# Finding a crystal with a chosen surface energy among films with (100) faces that contain molybdenum

Which of 13 films with (100) faces that contain molybdenum has a surface energy of 2.75 J/m², within 0.06 J/m²? We calculate the surface energy with PET-MAD-S 1.6 in UPET, one candidate after another. Previous calculations already determine the mean nearest-neighbour distance for every candidate, which the table summarises.

```
candidate       crystal structure    film  mean nearest-neighbour distance (Å)
TiMo(100)                    Cmmm   6.3 Å                               2.5828
WMo3N2(100)                  Imm2   4.2 Å                               2.0939
MoGe2(100)                   Pnma   9.5 Å                               2.5761
NbMo(100)                    Cmmm   4.8 Å                               2.6824
WMo(100)                     C2/m   8.9 Å                               2.6595
Nb2W2Mo(100)                 C2/m   6.6 Å                               2.6171
RuMoN2(100)                  Pnnm   4.9 Å                               2.0232
Ti4MoN5(100)                 C2/m  17.2 Å                               2.0488
TiMoN(100)                  I-4m2   8.5 Å                               2.0608
WMoSi2Ge2(100)               C2/m  12.1 Å                               2.5796
MoAs(100)                    Pnma   9.1 Å                               2.5424
WMoN2(100)                   Imm2   5.7 Å                               2.0911
WMoSi4(100)                P4/nmm   6.4 Å                               2.5334
```

For films with (100) faces that contain molybdenum, earlier results link a larger mean nearest-neighbour distance to a mostly higher surface energy, and the search relies on this link. The first candidate is MoGe2(100), and its surface energy comes out as 1.73 J/m². We continue with NbMo(100), whose mean nearest-neighbour distance is larger at 2.6824 Å, because the last result is too low. This yields 2.95 J/m². A straight line through the last two results puts the target at a mean nearest-neighbour distance of about 2.6650 Å. Of the remaining candidates, WMo(100) comes closest, with 2.6595 Å, and gives 3.25 J/m². The rule of thumb fails for WMo(100), whose result moves away from the target. Other factors besides the mean nearest-neighbour distance play a part. To bring the result down, we take a crystal with a smaller mean nearest-neighbour distance, namely WMoSi2Ge2(100) at 2.5796 Å. Its result is 1.64 J/m². A straight line through the last two results crosses the target at a mean nearest-neighbour distance near 2.6347 Å. We therefore calculate Nb2W2Mo(100), whose mean nearest-neighbour distance of 2.6171 Å is closest, and get 3.53 J/m². We continue with TiMo(100), whose mean nearest-neighbour distance is smaller at 2.5828 Å, because the last result is too high. This yields 2.72 J/m². The result matches the target within the tolerance, which identifies this crystal as the one sought.